We look for the pressure that brings the mean nearest-neighbour distance of ZnF2 (rutile) to 1.98 Å, to within 0.01 Å, calculating with PBEsol in GPAW. Only the settings 0, 3, 6, 9 and 12 GPa were available for the calculations.

Starting with 0 GPa, we get 2.03 Å. The value so far is too high. Since pressure usually brings the atoms closer together, the next setting should lie on the side that corrects this, so we try 3 GPa, which gives 2.00 Å. Drawing a straight line through the last two results, we expect the target at about 5.0 GPa. The nearest setting we can use is 6 GPa. It gives 1.98 Å. With this result inside the tolerance, we can stop the search.